**Candidates from crystals of two elements with a target band gap**

Among 8 crystals of two elements, a band gap of 5.602 eV (tolerance 0.200 eV) is sought. Each candidate is calculated in turn with G0W0@PBEsol using VASP. The crystal structures had been relaxed beforehand with PBE+D3(BJ).

The following table gives the known mean atomic mass of every candidate.

\begin{tabular}{lr}
\hline
candidate & mean atomic mass (u) \\
\hline
SbBr3 (C2/m) & 90 \\
ZrO2 (CdI2 type) & 41 \\
BeBr2 (Ibam) & 56 \\
AuBr (I4\_1/amd) & 138 \\
AuCl (I4\_1/amd) & 116 \\
AsF5 (I4/m) & 28 \\
GeS2 (P4\_2/nmc) & 46 \\
Bi2Te3 (R-3m) & 160 \\
\hline
\end{tabular}

Trend from earlier results, limited to crystals of two elements: higher mean atomic mass, mostly smaller band gap. Candidates are picked accordingly. The first candidate is GeS2, with a calculated band gap of 2.280 eV. Too low. The next choice is AsF5, whose mean atomic mass is lower at 28 u. It yields 8.164 eV. Joining the last two results by a straight line, the target corresponds to a mean atomic mass near 36 u. Next is ZrO2, at 41 u, giving 5.671 eV. This is the crystal sought, and the search ends.